## Step by step: setting the mean nearest-neighbour distance of Cu2AuPd6Sn3 (Pmmm) with the biaxial strain in the (010) plane

At which biaxial strain in the (010) plane does the mean nearest-neighbour distance of Cu2AuPd6Sn3 (Pmmm) reach 2.7861 Å? We allow a tolerance of 0.0030 Å and find the answer with BEEF-vdW calculations in VASP 6.6.1. To answer this, we work with a short list of settings: -2.25, -1.5, -0.75 and 0 %. No other settings can be used for the runs.

As a starting point we choose 0 %, and the calculation gives 2.8201 Å.

Let us use what we know from physics. The current value is too high, and stretching a crystal usually moves its atoms apart. That points us toward −1.5 %, and the calculation gives 2.7845 Å.

With 2.7845 Å at −1.5 %, we have met the target of 2.7861 Å. The search took two runs.